## Locating a chosen density among crystals that contain titanium

Among 14 crystals that contain titanium, we look for one whose density comes to 5.657 g/cm³, allowing 0.300 g/cm³. The density is obtained with PBE in VASP, candidate by candidate. The table below lists the mean atomic mass of each candidate, which is already known.

| candidate | structure | mean atomic mass (u) |
|---|---|---|
| TiC | P3m1 | 29.9 |
| Hf2TiMoSi4 | Pm | 76.6 |
| SrCaTiNbO6 | F-43m | 36.4 |
| Ti2NbVSi4 | Pmm2 | 44.0 |
| Ti3Nb | Imm2 | 59.1 |
| HfTiS4 | Cmmm | 59.1 |
| Ca2TiSnO6 | Pmm2 | 34.3 |
| TiCo2RuSi4 | R-3m | 47.4 |
| Sr2TiMoO6 | P4/mmm | 41.5 |
| TiReGe | P-62m | 102.2 |
| MgTi2GeO6 | R3 | 28.9 |
| Ba2TiVS6 | P-3m1 | 56.6 |
| SrHfTiSnO6 | F-43m | 52.9 |
| TiCo4W | F-43m | 77.9 |

For crystals that contain titanium, earlier results link a higher mean atomic mass to a higher density in most cases. The choice of the next candidate follows this rule.

1. For TiC, the first candidate, the calculation gives 4.376 g/cm³.
2. Since the value falls short of the target, the search moves to Sr2TiMoO6, whose mean atomic mass of 41.5 u is higher. Its result is 5.509 g/cm³.

This crystal is the one sought, and the search ends after two runs.